Target: a lattice parameter a of 7.1628 Å (tolerance 0.0010 Å) for ZrTi3Si8 (Amm2), to be reached by adjusting the share of Si replaced by Ge. Method PET-MAD-S 1.6, code UPET 0.3.1. Calculations are limited to 0, 4.17, 6.25 and 12.5 %.

A first calculation at 0 % yields 7.1367 Å. The value from the first run, taken at a range limit, is under the target. The search continues on the one open side with 6.25 %, which gives 7.1480 Å. The last two results, joined by a straight line, reach the target at about 14.4 %. At 12.5 %, the nearest available setting, the result is 7.1629 Å. This matches the target within tolerance. Three runs in total.